Finding the strain along [111] under uniaxial stress that sets the volume per atom of SiGe5N8 (F-43m)

Question: at which strain along [111] under uniaxial stress does the volume per atom of SiGe5N8 (F-43m) reach 10.15 Å³, within 0.02 Å³? We answer this with PET-OMat-S calculations in UPET. Only the settings 0, +1.5, +3 and +4.5 % are available for runs.

The first run, at 0 %, gives 9.92 Å³. The search stands at a value that is too low. It is known that stretching a crystal usually gives it more volume. Following that, the next setting is +1.5 %. It gives 10.03 Å³.

A straight line through the last two runs reaches the target at about +3.1 %. The nearest available setting is +3 %, which gives 10.16 Å³. This matches 10.15 Å³ within the tolerance. No further runs are needed.